The question here is at which strain along [0001] under uniaxial stress the density of CuPt (R-3m) comes within 0.010 g/cm³ of 15.508 g/cm³. I answered it with PET-OMat-S calculations in UPET. Calculations are possible at -2, -1, 0, +1 and +2 % only, and at no other setting.

At 0 %, the first run gives 15.427 g/cm³. So far the value is too low. Since stretching a crystal usually lowers its density, I moved to -2 %, which gives 15.569 g/cm³. A straight line through the two latest runs points to about -1.1 %. The nearest available setting is -1 %, where I obtained 15.502 g/cm³. With this result the search is finished, after three runs in total.